### Searching crystals that contain molybdenum for a chosen maximum zone-centre phonon frequency without LO shift

Here the target is a maximum zone-centre phonon frequency without LO shift of 266 cm⁻¹, within 20 cm⁻¹. There are 14 crystals that contain molybdenum to choose from. We work through them one at a time with SevenNet-l3i5 in SevenNet 0.13.0. The mean atomic mass of each candidate is known in advance. Here it is.

```
candidate          mean atomic mass (u)
W2MoSi6 (C222)                     70.2
TiTaWMo (Cmm2)                    127.2
Al6WMo (P4/mmm)                    55.2
NbMo3N4 (Pm-3m)                    54.6
Ca2TiMoO6 (Fm-3m)                  32.0
TaMo (CsCl type)                  138.4
HfTi2MoO8 (Cmmm)                   41.5
W2Mo5 (C2/m)                      121.1
Ta2WMoP4 (P3m1)                    95.7
HfWMo2N4 (C2/m)                    76.3
TaMoAsC (P3m1)                     91.0
NbMoTe2Se2 (P2/m)                 100.3
AlNiWMo (F-43m)                    91.4
MoSnTe2S2 (Imm2)                   89.0
```

Earlier results for crystals that contain molybdenum show a pattern. Those with a higher mean atomic mass mostly have a lower maximum zone-centre phonon frequency without LO shift. This guides our choice.

We begin with TaMo. It gives 158 cm⁻¹. Too low. The next candidate should have a lower mean atomic mass. We take TiTaWMo (127.2 u), which gives 230 cm⁻¹. The last two results, joined by a straight line, point to a mean atomic mass of roughly 121.6 u. Next: W2Mo5 (121.1 u), result 204 cm⁻¹. W2Mo5 does not follow the rule of thumb. Its result is further from the target. Other things besides the mean atomic mass matter, so we press on. A lower mean atomic mass should bring the value up. So we try NbMoTe2Se2, at 100.3 u. The result is 257 cm⁻¹. So this crystal is the one sought. We stop here.